## Mean nearest-neighbour distance of SnGeSiC (Cm) as a function of biaxial strain in the (001) plane

Sought here is the biaxial strain in the (001) plane at which SnGeSiC (Cm) attains a mean nearest-neighbour distance of 2.1011 Å, within 0.0020 Å, as calculated with PET-MAD-S 1.6 in UPET 0.3.1. Only the following settings are available for the runs: -3, -1.5, 0, +1.5 and +3 %.

The first run, at 0 %, gives 2.1109 Å. So far the value is too high. Since stretching a crystal usually moves its atoms apart, the next setting lies on the side that corrects this, and -1.5 % gives 2.1011 Å. That is close enough to 2.1011 Å, so the search stops after two runs.